The question here is which of 8 crystals of space group Cm has an effective hole mass of 0.20 mₑ, within 0.01 mₑ. We calculate the effective hole mass for one candidate at a time with PBE in VASP 6.6.1. Here is the minimum direct gap of each candidate, taken from earlier calculations.

| candidate | minimum direct gap (eV) |
|---|---|
| Mg2ZnCdSe4 | 1.5 |
| Cd5Te3Se2 | 0.4 |
| Al3B3Bi2SbAs3 | 0.4 |
| Al3SbAs2 | 0.6 |
| Sc2AlIn2BN6 | 1.4 |
| Ca2Mg4Bi3As | 0.5 |
| Sc5GaN6 | 1.5 |
| Zn2HgPbTe4 | 1.2 |

To choose among the candidates, we lean on earlier results for crystals of space group Cm. In those, a larger minimum direct gap mostly came with a larger effective hole mass. The first candidate is Ca2Mg4Bi3As, and its effective hole mass comes out as 0.11 mₑ. Since that falls short, we go for a larger minimum direct gap. Al3SbAs2, with a minimum direct gap of 0.6 eV, gives 0.21 mₑ. So this crystal matches within the tolerance, and the search stops here.